## Tuning the minimum direct gap of AlP (zinc blende) by biaxial strain in the (001) plane

Target: a minimum direct gap of 3.55 eV for AlP (zinc blende), within 0.01 eV. Calculations with revPBE+D3 in SIESTA search over biaxial strain in the (001) plane. Available settings for runs: -1, -0.5, 0, +0.5 and +1 %, and none in between.

The search starts at 0 % and gets 3.50 eV. That is too low, and one run does not show which way to go. A second run at −0.5 % gives 3.53 eV.

The last two runs, joined by a straight line, point to about −0.83 %. −1 % is the closest available and gives 3.56 eV. That is close enough to 3.55 eV, within tolerance, so no further run is made.